This study searches among 12 sheets that contain hafnium for one with an effective hole mass of 0.167 mₑ, to within 0.010 mₑ, calculating candidates one by one with PBE+D3(BJ) in VASP.

The minimum direct gap of each candidate is already known from earlier calculations and is listed in the table below.

| candidate | form | minimum direct gap (eV) |
|---|---|---|
| Zr2Hf2Se3S5 | single layer | 0.70 |
| HfS2 | 3 layers | 1.92 |
| HfSnSe4 | single layer | 1.05 |
| ZrHfSe4 | single layer | 0.41 |
| HfS3 | 2 layers | 1.13 |
| ZrHf3Se7S | single layer | 0.49 |
| ZrHfS4 | 3 layers | 1.01 |
| ZrHf3S8 | 2 layers | 1.06 |
| ZrHfN2Cl2 | single layer | 2.30 |
| Hf2SeS3 | 2 layers | 0.81 |
| HfPtSe2S2 | single layer | 0.93 |
| ZrHf2TiBr4N4 | 2 layers | 1.11 |

Earlier results for sheets that contain hafnium show that those with a larger minimum direct gap mostly have a larger effective hole mass. This trend guides the choice of the next candidate.

The search starts with ZrHfS4. Its calculated effective hole mass is 0.267 mₑ. Since the last result is too high, HfPtSe2S2 is chosen next for its smaller minimum direct gap of 0.93 eV. The calculation gives 0.315 mₑ. The result for HfPtSe2S2 moved away from the target, contrary to the rule of thumb, so the minimum direct gap is evidently not all that counts. The search continues. To bring the value down toward the target, we move to a smaller minimum direct gap with Hf2SeS3, whose minimum direct gap is 0.81 eV. Its result is 0.220 mₑ. Joining the last two results with a straight line points to a minimum direct gap of about 0.74 eV. Among those still untried, Zr2Hf2Se3S5 (0.70 eV) is nearest, and its result is 0.199 mₑ. The value is above the target. The next candidate therefore has a smaller minimum direct gap: ZrHf3Se7S, at 0.49 eV, gives 0.181 mₑ. The result lies above the target, so the next choice is ZrHfSe4, with a smaller minimum direct gap of 0.41 eV. This gives 0.171 mₑ. Its result matches the target of 0.167 mₑ within the tolerance, so the search stops after six runs with this crystal.